### The strain normal to the plane of GaIn4As2P3 (R3m) and the biaxial strain in the (0001) plane that delivers it

At what biaxial strain in the (0001) plane does the strain normal to the plane of GaIn4As2P3 (R3m) reach −0.65 %, to within 0.10 %? Calculations with PBEsol in VASP 6.6.1 answer the question. Any answer has to come from a short list, since runs are available at -2.4, -1.2, +1.2 and +2.4 % and nowhere in between.

A first calculation at +2.4 % comes out at −1.37 %. Because a crystal that is stretched in a plane usually gets thinner across it, a value that is too low points towards +1.2 %. Running that setting yields −0.68 %. That lies within the tolerance, and no further runs are needed.